The goal is a volume per atom of 21.326 Å³, within 0.010 Å³, for YPt (Pnma), and the setting we vary is the strain along [001] under uniaxial stress. All runs use PBEsol in VASP. The settings open to us are -2.4, -1.2, 0, +1.2 and +2.4 %, and no runs are possible in between.

A first run at 0 % comes out at 21.387 Å³. Our current value is too high. Physics points the way here: stretching a crystal usually gives it more volume. Following that, we moved to −2.4 % and obtained 21.268 Å³. Fitting a straight line through the two most recent results gives about −1.2 %, and the nearest setting, −1.2 %, yields 21.324 Å³. The result is within the tolerance, which completes the search after three runs.